## CuAu3Sn4 (C2/m): finding the biaxial strain in the (001) plane that gives the wanted in-plane stress

Here we look for a biaxial strain in the (001) plane that brings the in-plane stress of CuAu3Sn4 (C2/m) to 2.1 GPa. The tolerance is 0.2 GPa. The runs use r2SCAN in VASP 6.6.1. Only a fixed set of settings can be run: -2, -1, +1 and +2 %.

We start at +1 %. The result is 1.1 GPa. With the value too low, we look to what we know: more stretching needs more tensile stress. This points to +2 %, which gives 2.1 GPa. The search ends here, after two runs, since this result meets the target within the tolerance.